We need the biaxial strain in the (110) plane that brings the minimum direct gap of Ga3AlN4 (P-43m) to 3.238 eV, within 0.030 eV. Runs are made with HSE06@PBE in GPAW. The input structures had already been relaxed using LDA. The run grid is fixed at 0, +1, +2 and +3 %. Points between these settings cannot be run.

At 0 %, the first calculation gives 3.844 eV. Too high on the first run, which used an end setting. The remaining settings all lie on one side. Next: +1 %. Result: 3.650 eV.

The last two points, joined by a straight line, hit the target near +3.1 %. Next run: +3 %. Result: 3.240 eV. The target was 3.238 eV. This result is within the tolerance, so the search stops.